The task: find, among 12 films with (11-20) faces that contain silicon, a crystal whose electron affinity is 3.55 eV within 0.06 eV. We run PBEsol in the unnamed plane-wave code, one candidate at a time.

Earlier calculations provide the band gap for every candidate, listed in the following table.

| candidate | crystal structure | film | band gap (eV) |
|---|---|---|---|
| SiGe2Pb(11-20) | P3m1 | 4.2 Å | 0.38 |
| MgSiN2(11-20) | P3m1 | 6.2 Å | 1.88 |
| ZnSiO3(11-20) | R-3 | 9.5 Å | 2.99 |
| Si2GeC(11-20) | R3m | 3.4 Å | 0.66 |
| SiGe2Sn(11-20) | P3m1 | 6.2 Å, H-capped | 1.78 |
| WSiC2(11-20) | P3m1 | 4.6 Å | 0.20 |
| Si3Ge2SnC2(11-20) | P3m1 | 7.2 Å | 0.29 |
| Si6GeC(11-20) | R3m | 3.7 Å | 0.50 |
| Si3Ge(11-20) | R3m | 3.9 Å, H-capped | 2.05 |
| SiGeSn2(11-20) | R3m | 4.2 Å, H-capped | 1.63 |
| Si(11-20) | P6_3/mmc | 11.5 Å, H-capped | 1.06 |
| Si3GeSn2C4(11-20) | R3m | 3.4 Å | 0.77 |

In earlier results for films with (11-20) faces that contain silicon, the electron affinity was mostly smaller where the band gap was larger. This tells us which candidate to try next.

We start with SiGe2Sn(11-20): 3.21 eV. That is too low, so the next pick has a smaller band gap: Si(11-20), at 1.06 eV. It gives 3.55 eV. The search stops with this crystal, since it is the one we were looking for.